The electron affinity across films with (11-20) faces and how to hit a target

The aim here is to find, among 16 films with (11-20) faces, one with an electron affinity of 1.4 eV to within 0.1 eV. Each candidate is calculated in turn using HSE06@PBE in GPAW. The geometries were taken from an earlier relaxation carried out with PBEsol. Each candidate's band gap has been calculated before, and the values are gathered here.

```json
[
  {"candidate": "LiSbTe2(11-20)", "crystal structure": "P-3m1", "film": "8.5 Å", "band gap (eV)": 0.98},
  {"candidate": "CdTe(11-20)", "crystal structure": "wurtzite", "film": "6.9 Å", "band gap (eV)": 2.55},
  {"candidate": "MgCd2O3(11-20)", "crystal structure": "P3m1", "film": "5.1 Å", "band gap (eV)": 2.54},
  {"candidate": "InAlN2(11-20)", "crystal structure": "R3m", "film": "4.9 Å", "band gap (eV)": 1.56},
  {"candidate": "Ca2BrN(11-20)", "crystal structure": "R-3m", "film": "7.3 Å", "band gap (eV)": 2.13},
  {"candidate": "GaP(11-20)", "crystal structure": "wurtzite", "film": "7.7 Å", "band gap (eV)": 2.43},
  {"candidate": "B2PN(11-20)", "crystal structure": "P3m1", "film": "8.6 Å", "band gap (eV)": 1.64},
  {"candidate": "Ca2SbCl(11-20)", "crystal structure": "P3m1", "film": "9.2 Å", "band gap (eV)": 1.90},
  {"candidate": "GaSb(11-20)", "crystal structure": "wurtzite", "film": "6.5 Å", "band gap (eV)": 0.96},
  {"candidate": "ZnSe(11-20)", "crystal structure": "wurtzite", "film": "4.0 Å", "band gap (eV)": 3.75},
  {"candidate": "Al2CS(11-20)", "crystal structure": "P3m1", "film": "6.9 Å", "band gap (eV)": 2.43},
  {"candidate": "Si3Sn(11-20)", "crystal structure": "R3m", "film": "4.0 Å, H-capped", "band gap (eV)": 2.72},
  {"candidate": "InAlSb2(11-20)", "crystal structure": "P3m1", "film": "8.9 Å", "band gap (eV)": 1.50},
  {"candidate": "ZnCdTeSe(11-20)", "crystal structure": "P3m1", "film": "4.3 Å", "band gap (eV)": 3.22},
  {"candidate": "K2BrCl(11-20)", "crystal structure": "R-3m", "film": "6.8 Å", "band gap (eV)": 5.00},
  {"candidate": "ZnSiN2(11-20)", "crystal structure": "R3m", "film": "6.1 Å", "band gap (eV)": 2.83}
]
```

Earlier work on films with (11-20) faces suggests a helpful rule for them: where the band gap is larger, the electron affinity is mostly smaller. This guides the choice. We begin with ZnSiN2(11-20), whose electron affinity comes out as 3.8 eV. That is too high, so we turn to a crystal with a larger band gap: ZnSe(11-20), whose band gap is 3.75 eV. It gives 3.0 eV. Too high, so a larger band gap is called for. The next choice is K2BrCl(11-20), at 5.00 eV, and it yields 1.4 eV. That settles it: this is the crystal the search set out to find.